WS2 (P6_3/mmc): dependence of the mean nearest-neighbour distance on shear strain between [11-20] and [1-100]

Target: a mean nearest-neighbour distance of 2.4030 Å (tolerance 0.0006 Å) for WS2 (P6_3/mmc), adjusted through the shear strain between [11-20] and [1-100]. Method: PET-OMat-S+D3(BJ), UPET. Calculations are available only at 0, +1.2, +2.4 and +3.6 %.

Starting at 0 %, the calculation gives 2.4072 Å. A value that is too high at the very end of the range leaves only the settings on one side to be tried, and the search accordingly moved to +1.2 %, where the result was 2.4028 Å. With this result inside the tolerance, the search is complete. It required two runs. The setting that would give exactly 2.4030 Å, interpolated between the runs, is about +1.15 %.